Aim of this series: the share of Te replaced by S giving NbTe2 (CdI2 type) a density of 7.155 g/cm³ within 0.040 g/cm³, found from runs with r2SCAN+D3(BJ) in VASP 6.6.1. We could run the calculations at 0, 12.5, 50, 87.5 and 100 %, and at no other settings.

First run at 12.5 %: 7.075 g/cm³.

Too low. With only one point the direction was not known, so a second run followed at 0 %, giving 7.176 g/cm³.

This result was close enough to the target of 7.155 g/cm³, within the tolerance, and the search was finished.

Interpolated between runs: exactly 7.155 g/cm³ at about 2.6 %.